The aim of this search is to find the strain along [0001] under uniaxial stress at which the mean nearest-neighbour distance of CuI (wurtzite) reaches 2.691 Å, within 0.001 Å. Each setting is checked by a calculation with GFN1-xTB in tblite. No runs can be made between the listed settings, which are 0, +1, +2 and +3 %.

The initial run is made at 0 % and returns 2.682 Å.

The value obtained so far is too low. Because stretching a crystal usually moves its atoms apart, the search moves to +1 %, which gives 2.685 Å.

Following a straight line through the previous two runs, the target should lie near +3.0 %. The nearest setting that can be used is +3 %, and it yields 2.691 Å.

The value is close enough to the target, and the workflow ends the search at this point.